Among 13 crystals that contain tin, we looked for one with a minimum direct gap of 1.445 eV, within 0.040 eV. The minimum direct gap was calculated with r2SCAN in VASP, candidate by candidate. A prior relaxation with r2SCAN+D3(BJ) supplied the crystal structures.

For each candidate, the mean atomic mass was known in advance. The table gives it.

```
candidate,structure,mean atomic mass (u)
SnSe2,Ibam,92.2
MgSn5O6,P4mm,59.5
PtSnS4,P3m1,73.7
SnPbI6,R3,135.9
SnSeS,P3m1,76.6
ZrSn2SeS5,P3m1,63.1
ZnSnO2,P4mm,54.0
HfSn2SeS5,P3m1,72.8
GeSnBi4Te8,Cm,146.3
GeSnSe4,P-3m1,84.5
ZnSn5O6,Pm,62.9
Sn3Se4S2,C2/m,81.8
SnS2,Fd-3m,60.9
```

Among crystals that contain tin, a higher mean atomic mass had mostly gone with a smaller minimum direct gap in earlier results. We used this to choose.

GeSnBi4Te8 was calculated first. The minimum direct gap was 0.272 eV.

The result was below the target. We chose SnSeS, whose mean atomic mass was lower at 76.6 u. It gave 1.109 eV.

This was too low. We picked ZnSnO2, with a lower mean atomic mass of 54.0 u. The result was 1.457 eV.

This was the one. It met the target of 1.445 eV, and the search ended after three runs.